This study searches among 8 crystals of four elements for one with a minimum direct gap of 1.75 eV, to within 0.07 eV, calculating candidates one by one with r2SCAN in the unnamed plane-wave code. The table below gives the mean nearest-neighbour distance of each candidate, taken from earlier calculations.

| candidate | structure | mean nearest-neighbour distance (Å) |
|---|---|---|
| Zn4BeTe2Se3 | Imm2 | 2.467 |
| Al3Ga2AsP4 | R3m | 2.375 |
| ScAlCu2O4 | P-3m1 | 1.883 |
| BaHfSn2O7 | Imma | 2.101 |
| Ag2HIO | Pnma | 1.824 |
| ScAlMgO4 | R3m | 1.927 |
| Ba2HfSe2S2 | I4/mmm | 2.759 |
| Zn2CdTe2Se | Cm | 2.563 |

Among crystals of four elements, a larger mean nearest-neighbour distance has mostly gone together with a smaller minimum direct gap in earlier results, and the search uses this as a guide.

We begin with Ag2HIO, for which the calculation gives 1.91 eV. The result lies above the target, so the next choice is ScAlCu2O4, with a larger mean nearest-neighbour distance of 1.883 Å. This gives 2.45 eV. The result for ScAlCu2O4 went in the opposite direction to what the rule of thumb suggests, so the mean nearest-neighbour distance is not the whole story. We go on with the search. As the result exceeds the target, we turn to a crystal with a larger mean nearest-neighbour distance, namely BaHfSn2O7 (2.101 Å), which yields 2.88 eV. The calculation for BaHfSn2O7 did not follow the rule of thumb, as its result lies further from the target. The mean nearest-neighbour distance is thus only a rough guide, and the search proceeds. Since the last result is too high, Zn4BeTe2Se3 is chosen next for its larger mean nearest-neighbour distance of 2.467 Å. The calculation gives 1.75 eV. This crystal is therefore the one that was looked for, and the search ends here.